The question is at which pressure the lattice parameter a of NaNO3 (R-3c) reaches 5.061 Å, within 0.007 Å. I answered it with PBEsol calculations in VASP. Keep in mind that I can only compute at 0, 2, 4, 6 and 8 GPa.

My first run was at 0 GPa, which gives 5.113 Å. So far the value is too high. We know that pressure usually shortens the lattice parameters, so the next setting I tried was 4 GPa. It gave 5.024 Å. A straight line through the last two runs reaches the target at about 2.3 GPa. The nearest setting I can use is 2 GPa, which gives 5.061 Å. This is close enough to 5.061 Å, so no further runs were needed.